Screening crystals of four elements for a target mean nearest-neighbour distance

We looked for a crystal with a mean nearest-neighbour distance of 1.88 Å, give or take 0.03 Å, among 14 crystals of four elements. Candidates were calculated one by one with optB88-vdW in SIESTA 5.4.2.

The candidates and their known values of mean atomic mass are listed below.

| candidate | mean atomic mass (u) |
|---|---|
| ZnCdSeS (R3m) | 72 |
| AlGaIn2O6 (Cm) | 42 |
| Ba2LaRuO6 (R-3) | 61 |
| RbYCdN2 (P222) | 63 |
| Zr2TiSiO8 (C2/m) | 32 |
| Ni2Pd4Ge2Sn (Pm) | 90 |
| MgHg3Ge2Se8 (C2) | 100 |
| Li2NbBiO6 (R3) | 41 |
| AlNiIrRu (R3m) | 95 |
| ZrNbNi4Si4 (Cmmm) | 53 |
| LuAlGa2O6 (R3) | 44 |
| LaScTa2O8 (Cm) | 56 |
| BaSrFeH6 (F-43m) | 32 |
| Cd2SnPbP4 (I-4) | 84 |

For crystals of four elements, earlier results point to a rule: a higher mean atomic mass usually means a larger mean nearest-neighbour distance. That guides the choice of candidates.

A first calculation for LaScTa2O8 gives a mean nearest-neighbour distance of 1.99 Å. The result is above the target, so the next candidate should have a lower mean atomic mass. LuAlGa2O6, with 44 u, comes out at 1.97 Å. Since that is too high, we pick Zr2TiSiO8, whose mean atomic mass is lower at 32 u. Its result is 1.90 Å. This crystal is the one we were after, and the search ends.